I want to find the pressure at which the lattice parameter b of SnSiO4 (P2_1/c) reaches 4.497 Å, within 0.002 Å, using PET-OMAD-S+D3(BJ) calculations in UPET. My runs have to be done at one of 0, 2.5, 5 and 7.5 GPa.

Starting at 2.5 GPa, I get 4.512 Å.

So far the result is too high. I know that pressure usually shortens the lattice parameters, so the next setting to try was 5 GPa. It gave 4.498 Å.

Good enough: the result is within tolerance, and I made two runs in total.